# Which of the crystals that contain zinc meets the Young's modulus requirement

Among 11 crystals that contain zinc, we look for one whose Young's modulus equals 98.2 GPa within 3.0 GPa. SevenNet calculates the Young's modulus at the SevenNet-0 level for one candidate at a time. For each candidate, the volume per atom is known from earlier calculations and appears in the following table.

| candidate | volume per atom (Å³) |
|---|---|
| ZnBeS2 (P3m1) | 17.374 |
| Y4ZnP4O (P-43m) | 20.712 |
| MgZnCd3Te5 (R3m) | 34.585 |
| Mg2ZnCd3S6 (P2/m) | 19.844 |
| Zn6CdHgSe8 (Cm) | 25.247 |
| Zn2Ga2CdO6 (R3m) | 12.225 |
| ZnSiO3 (R32) | 9.155 |
| Zn3CdTe4 (P-43m) | 31.139 |
| ZnAg2GeSe2S2 (Fmm2) | 23.938 |
| ZnCd3TeSe3 (R3m) | 29.745 |
| Mg2Zn3CdO6 (Cm) | 13.052 |

Earlier results show a trend within crystals that contain zinc. A larger volume per atom mostly comes with a lower Young's modulus, which points to the next candidate.

Starting with ZnSiO3, we obtain 181.1 GPa. Too high. The next choice is ZnAg2GeSe2S2, with a larger volume per atom of 23.938 Å³, and it returns 36.3 GPa. The straight line through the two latest results hits the target near a volume per atom of 17.618 Å³. ZnBeS2, at 17.374 Å³, is the nearest remaining choice and returns 92.9 GPa. Too low. The next choice is Mg2Zn3CdO6, with a smaller volume per atom of 13.052 Å³, and it returns 100.2 GPa. This crystal satisfies the target of 98.2 GPa within the tolerance, and the search closes after four runs.